## Control of maximum zone-centre phonon frequency without LO shift in AgAu2 (Immm) by biaxial strain in the (001) plane

At what biaxial strain in the (001) plane does the maximum zone-centre phonon frequency without LO shift of AgAu2 (Immm) reach 161.12 cm⁻¹, within 0.90 cm⁻¹? Calculations with LDA in SIESTA are used to answer this. The available settings are limited to -4.5, -3, -1.5 and 0 %.

We start at 0 %, which gives 158.77 cm⁻¹. Settings on only one side remain after the first run, at an extreme setting, returned a value that is too low. Running −3 % next gives 170.48 cm⁻¹.

With the target bracketed by the runs at −3 % and 0 %, the next setting is −1.5 %, which gives 161.29 cm⁻¹. The result lies within the tolerance, so the search stops here.

All runs from this section are summarized below in chronological order.

```
strain (%)  max. phonon at Γ, no LO shift (cm⁻¹)
0                                         158.77
−3                                        170.48
−1.5                                      161.29
```